The search is among 15 crystals of three elements. The target is a minimum direct gap of 5.058 eV, within 0.200 eV. Calculations are made singly, with LDA in ABINIT 10.8.3. Values of formation energy from earlier calculations are available for all candidates. They are shown here.

```
candidate              formation energy (eV/atom)
ZrSi3O8 (P2/m)                              −3.16
Al2CO (P-6m2)                               −1.40
GaIn2P3 (Cm)                                −0.26
SnSiO4 (F-43m)                              −2.23
Ga4SbAs3 (I-42m)                            −0.26
Al2AsP (R3m)                                −0.54
NbInPt (half-Heusler)                       −0.45
CaSnO3 (Amm2)                               −2.43
ZrSi2O6 (C222)                              −3.22
CaSiF6 (Fm-3m)                              −3.81
HfSnO4 (Cmmm)                               −2.96
WPbO4 (I4_1/a)                              −2.19
InAlN2 (P-6m2)                              −0.62
TiSiO4 (F-43m)                              −3.18
CsLiO (P6_3/mmc)                            −1.49
```

Earlier results are available for crystals of three elements. They show that those with a higher formation energy mostly have a smaller minimum direct gap, and the candidates are chosen accordingly.

A first calculation is made for Al2CO. It gives 1.939 eV. This is too low. So a crystal with a lower formation energy is taken next: ZrSi2O6, with −3.22 eV/atom. It gives 5.160 eV. This crystal meets the requirement. The search is finished after two runs.